MS2 calculations in GPAW are used to find the strain along [100] under uniaxial stress at which ZnCd3Se4 (Pm) has a band gap of 0.970 eV, to within 0.005 eV. Geometry relaxation was done separately, with r2SCAN. Calculations can be done at 0, +0.8, +1.6 and +2.4 % only.

First run at +1.6 %: 0.940 eV. The value is below the target, and the direction is not yet known. Second run at +0.8 % gives 0.972 eV. This is within the tolerance, so the search ends.